**ZrO2 (P4_2/nmc): solving for the pressure at a wanted lattice parameter c**

Target: lattice parameter c of ZrO2 (P4_2/nmc) equal to 5.096 Å within 0.003 Å, varying pressure. Method LDA, code unnamed. Only 0, 1.5, 3 and 6 GPa can be run, and nothing in between.

Starting at 0 GPa gives 5.111 Å. The last value is too high, and pressure usually shortens the lattice parameters. The next setting is therefore 1.5 GPa, with a result of 5.094 Å. That is within the tolerance of the target, so the search stops here after two runs.